### Screening point defects in crystals that contain titanium for a target defect formation energy

This search looks among 17 point defects in crystals that contain titanium for a defect formation energy of 4.7 eV within 0.2 eV. Candidates are taken one by one, and each is calculated with PBE in VASP. The outward shift of the neighbours of each candidate is known from earlier calculations and is listed in the table below.

```
candidate   crystal structure                                                               defect  mean outward shift of neighbours (Å)
TiTaSi2                  Immm  Ta vacancy, +1% biaxial strain in the (010) plane, cell of 31 atoms                                 -0.01
LiTi2BiO6                Pmm2                           O vacancy (next to 2 Ti), cell of 29 atoms                                  0.05
Ti4Al2CN                P-3m1                                    C-on-N antisite, cell of 32 atoms                                  0.01
TiTaNbAl9                Fmm2     Al vacancy (next to 8 Al, 1 Nb, 2 Ta and 1 Ti), cell of 35 atoms                                 -0.03
BaTiO3               P6_3/mmc                            O vacancy (site 2 of 2), cell of 29 atoms                                  0.14
ZrHfTi2O8                Cmm2                           Ti vacancy (site 1 of 2), cell of 23 atoms                                  0.16
Ti4CN3                   Cmmm                            N vacancy (site 1 of 2), cell of 31 atoms                                  0.07
Ti3TaN4                 P-3m1                    Ta-on-Ti antisite (site 2 of 2), cell of 32 atoms                                  0.02
HfTi3CN3               P4/mmm                           Ti vacancy (next to 6 N), cell of 31 atoms                                  0.10
ZrTi3Si8                 Amm2           Si vacancy (next to 6 Si, 4 Ti and 2 Zr), cell of 35 atoms                                 -0.03
Mg2TiSiO6                  R3                                  Mg-on-Ti antisite, cell of 40 atoms                                  0.08
HfTiSi2O8                Cmmm             O vacancy (next to 1 Hf, 1 O and 2 Si), cell of 23 atoms                                  0.17
Ti3Se4                 P6_3/m                                         Ti vacancy, cell of 27 atoms                                 -0.01
ZrTiSi4                  F222           Si vacancy (next to 9 Si, 3 Ti and 2 Zr), cell of 35 atoms                                 -0.06
Hf3TiN4                  Pmm2                  N vacancy (next to 5 Hf and 1 Ti), cell of 31 atoms                                  0.04
Ti2SiGe                  Pmmm                                  Ti-on-Si antisite, cell of 32 atoms                                 -0.01
TiSn3Se2S6                 Cm                  Sn vacancy (next to 5 S and 1 Se), cell of 23 atoms                                 -0.15
```

The choice is guided by earlier results for point defects in crystals that contain titanium, in which a larger outward shift of the neighbours mostly goes with a higher defect formation energy. First, the Ta vacancy in TiTaSi2 is calculated, with a result of 1.8 eV. The result is too low. Going to a larger outward shift of the neighbours leads us to the N vacancy in Ti4CN3 (outward shift of the neighbours 0.07 Å), with a result of 2.2 eV. Since the result is below the target, the next candidate should have a larger outward shift of the neighbours. We choose the O vacancy in BaTiO3 (0.14 Å), which gives 4.7 eV. This crystal meets the target within the tolerance, and no further candidates need to be checked.